The task is to find, among 9 crystals that contain zirconium, a crystal whose shear modulus is 105.9 GPa, within 3.0 GPa. Each candidate is calculated in turn with SevenNet-0+D3(BJ) as implemented in SevenNet. For each candidate, the mean nearest-neighbour distance from earlier calculations is given in the table below.

| candidate | structure | mean nearest-neighbour distance (Å) |
|---|---|---|
| Zr3HfSe6S2 | Pm | 2.62 |
| ZrHfS4 | I-4m2 | 2.52 |
| Ba3ZrPb2O9 | P-3m1 | 2.30 |
| Zr2SiSnO8 | Cmm2 | 1.93 |
| ZrPtSe4 | P2/m | 2.57 |
| ZrHfO4 | I-4m2 | 2.08 |
| SrCaZr2O6 | Cmmm | 2.19 |
| BaZrI2O2 | P4mm | 2.62 |
| ZrAl2PbO6 | P4/mmm | 1.99 |

The choice of the next candidate follows a tendency seen in earlier results for crystals that contain zirconium, where a larger mean nearest-neighbour distance mostly goes with a lower shear modulus.

For BaZrI2O2, the first candidate, the shear modulus comes out as 19.5 GPa. Because this is too low, the search moves to ZrAl2PbO6, a crystal with a smaller mean nearest-neighbour distance of 1.99 Å. Its result is 104.2 GPa. No further crystals need to be examined, since this one meets the target within the tolerance.